We search 10 films with (0001) faces for an ionisation energy of 4.723 eV, allowing 0.080 eV. The ionisation energy of each candidate is computed separately with r2SCAN in GPAW. Below is the band gap of each candidate, as obtained in earlier calculations.

| candidate | crystal structure | film | band gap (eV) |
|---|---|---|---|
| Sn(0001) | P6_3/mmc | 11.4 Å, H-capped | 0.2 |
| GaP(0001) | R-3m | 6.4 Å | 2.2 |
| In2O3(0001) | R-3c | 12.1 Å | 1.8 |
| LuOF(0001) | R-3m | 6.2 Å | 5.0 |
| SiGe(0001) | P-6m2 | 6.4 Å, H-capped | 1.3 |
| Ge4Br(0001) | – | 13 Å, H-capped, Br at the surface | 0.2 |
| Si3N4(0001) | P6_3/m | 4.4 Å | 1.7 |
| Na3Bi(0001) | P6_3/mmc | 4.8 Å | 0.6 |
| Ge4H(0001) | – | 13 Å, H-capped, H at the surface | 0.3 |
| ScInO3(0001) | R-3 | 9.6 Å | 3.5 |

For films with (0001) faces, earlier results link a larger band gap to a higher ionisation energy in most cases. Candidates are picked with this in mind. The first result, for Si3N4(0001), is 5.981 eV. To bring the value down, the next candidate has a smaller band gap. This is Sn(0001) at 0.2 eV, giving 4.570 eV. From the last two results, a linear estimate points to a band gap of roughly 0.4 eV. Among those left, Ge4H(0001) is closest with 0.3 eV. It returns 4.580 eV. The result falls short of the target. We move to a larger band gap and take Na3Bi(0001) (0.6 eV), which yields 2.781 eV. The result for Na3Bi(0001) moved away from the target, against the rule of thumb, so the band gap is not all that counts. The search continues. Since the value is below the target, we turn to SiGe(0001), with a larger band gap of 1.3 eV. It returns 4.743 eV. This crystal falls within the tolerance and is therefore the match. The search took five runs.